It was to be determined at which biaxial strain in the (110) plane the density of GaP (zinc blende) comes to 4.169 g/cm³ within 0.010 g/cm³. Calculations were performed with VASP 6.6.1 at the PBEsol level. Only the settings -2, -1, 0, +1 and +2 % can be used for the runs.

A first calculation was made at +2 %, yielding 4.044 g/cm³. A value that is too low has been obtained up to this point. Since stretching a crystal usually lowers its density, the setting +1 % is selected next, and the result is 4.105 g/cm³.

Drawing a straight line through the last two points yields about 0.0 % for the target. The next run was therefore performed at 0 %, giving 4.165 g/cm³. The tolerance is met, and the search is concluded with three runs in total.